### Search over strain along [001] under uniaxial stress for a specified volume per atom of Hf3TiN4 (Pmm2)

This entry records a search for the strain along [001] under uniaxial stress at which Hf3TiN4 (Pmm2) has a volume per atom of 11.020 Å³, to within 0.007 Å³. All runs use r2SCAN in VASP 6.6.1. No settings other than -2.25, -1.5, -0.75 and 0 % could be computed in this series.

The initial run at -1.5 % returned 10.972 Å³.

Given that stretching a crystal usually gives it more volume, a value that is too low indicates on which side the next setting should lie. Accordingly, 0 % was chosen and gave 11.068 Å³.

A linear estimate from the last two results places the target near -0.75 %. The run at -0.75 %, the closest setting available, gave 11.019 Å³.

The result agrees with the target of 11.020 Å³ within the tolerance, so no further runs are needed. The search took three runs.

The table below records each of these runs in the sequence in which it was performed.

```
strain (%)  volume per atom (Å³)
-1.5                      10.972
0                         11.068
-0.75                     11.019
```